Which strain along [001] under uniaxial stress gives TiO2 (I4_1/amd) a volume per atom of 11.257 Å³, within 0.020 Å³? Runs with Buckingham in LAMMPS settle it. The available settings are -2.4, -1.2, 0, +1.2 and +2.4 %, and no others can be run.

The first run, at +2.4 %, gives 11.498 Å³. The current value is too high. It is known that stretching a crystal usually gives it more volume. This points to +1.2 %, and the run there gives 11.418 Å³. The last two results, joined by a straight line, hit the target at about -1.2 %. A run at -1.2 %, the nearest setting, gives 11.251 Å³. This is within the tolerance of the target, so the search ends.